Biaxial strain in the (001) plane and the density of Ba2TaSnO6 (P4/mmm)

At which biaxial strain in the (001) plane does the density of Ba2TaSnO6 (P4/mmm) reach 7.26 g/cm³, within 0.02 g/cm³? Calculations with SevenNet-l3i5 in SevenNet 0.13.0 answer this. The available settings are 0, +1.2, +2.4 and +3.6 %. No others can be used.

The first run, at 0 %, gives 7.55 g/cm³. The value so far is too high. It is known that stretching a crystal usually lowers its density. The next run therefore used +1.2 % and gave 7.41 g/cm³. A linear estimate from the last two runs points to about +2.5 %. We run the closest setting, +2.4 %, and get 7.26 g/cm³. This is within the tolerance, and the search ends.